Which of the 14 crystals with the Heusler structure has a maximum atomic spin moment of 1.44 μB, to within 0.10 μB? Calculations with LAK in VASP answer this, taking one candidate at a time. Crystal structures were relaxed beforehand with PBEsol. Earlier calculations give the following values of density of states near the Fermi level for the candidates.

| candidate | DOS within 0.2 eV of the Fermi level (states/eV per atom) |
|---|---|
| MnFe2Si | 0.918 |
| MnGaRh2 | 0.498 |
| AlCo2Ru | 0.211 |
| LuMnRh2 | 0.355 |
| AlCo2Mo | 0.536 |
| FeNi2Si | 0.517 |
| MnRu2Si | 0.521 |
| MnCo2Si | 0.263 |
| MnCo2Ge | 0.336 |
| MnRh2Sn | 0.246 |
| MnW2Si | 0.493 |
| TbGaAg2 | 0.295 |
| TiMnRh2 | 0.251 |
| AlCo2Ag | 0.650 |

Rule from earlier results, limited to crystals with the Heusler structure: a higher density of states near the Fermi level mostly goes with a smaller maximum atomic spin moment. This rule guides the choice.

1. The first run, on MnRh2Sn, yields 3.99 μB.
2. Since the value lies above the target, AlCo2Mo is chosen for its higher density of states near the Fermi level of 0.536 states/eV per atom. It yields 1.40 μB.

With this result the crystal matches the target of 1.44 μB within the tolerance, and the search stops.